**Choosing the strain along [010] under uniaxial stress for a wanted maximum zone-centre phonon frequency without LO shift of Al2Ga2AsP3 (Amm2)**

Target: a maximum zone-centre phonon frequency without LO shift of 412.6 cm⁻¹ for Al2Ga2AsP3 (Amm2), within 1.0 cm⁻¹. The strain along [010] under uniaxial stress is varied in PBE runs with VASP. The only available settings are -2.4, -1.2, 0, +1.2 and +2.4 %.

Starting at +2.4 % gives 409.9 cm⁻¹.

The opening run took the outermost setting and fell short of the target. This leaves a single direction open. Moving to +1.2 % gives 416.5 cm⁻¹. The search ends without a match. Of +1.2 % and +2.4 %, whose results enclose the target 412.6 cm⁻¹, +2.4 % is closer with 409.9 cm⁻¹, but still outside tolerance. A linear estimate places the target at about +1.9 %.